A target band gap among crystals of space group P-3m1 that contain chlorine

Which of 8 crystals of space group P-3m1 that contain chlorine has a band gap of 4.8 eV, within 0.2 eV? The band gap is calculated with PBEsol in the unnamed code, one candidate at a time.

Earlier calculations give the volume per atom for each candidate, as listed below.

| candidate | volume per atom (Å³) |
|---|---|
| Cs3Sr2PbCl9 | 35.5 |
| In2AuCl3 | 26.3 |
| Cu2AuCl3 | 17.0 |
| Ag2AuCl3 | 20.2 |
| K3I2Cl | 38.4 |
| Cs5RbCl6 | 40.0 |
| Cs3SrPb2Cl9 | 35.5 |
| Li2AuCl3 | 17.9 |

In crystals of space group P-3m1 that contain chlorine, as earlier results show, the band gap mostly rises with the volume per atom: a larger volume per atom goes with a larger band gap. This guides the search. For a start, Li2AuCl3 is taken. Its band gap is 1.4 eV. That is too low, so the next candidate has a larger volume per atom: Cs3Sr2PbCl9, with 35.5 Å³. It gives 4.3 eV. Joining the last two results by a straight line suggests a volume per atom of about 38.5 Å³. K3I2Cl, at 38.4 Å³, is the nearest remaining candidate and gives 3.8 eV. This is against the rule of thumb: K3I2Cl lies further from the target. Other factors besides the volume per atom matter. The search continues. Since the value is too low, Cs5RbCl6 is chosen next for its larger volume per atom, 40.0 Å³. It gives 4.9 eV. This is the crystal the search was aiming for.